The share of As replaced by P at which the lattice parameter b of Ca2Si2As3Br3 (Cm) reaches 4.026 Å, within 0.004 Å, is determined from calculations with PBEsol in VASP. Runs are possible at 0, 33.3, 66.7 and 100 % only, and no other settings were considered.

The initial run is performed at 33.3 % and gives 4.038 Å.

The result exceeds the target. The direction of change cannot be inferred from one run alone, so a second run is made at 66.7 %. It gives 4.029 Å. The result therefore agrees with the target of 4.026 Å within the tolerance, so no further runs were made. In total, two runs were required.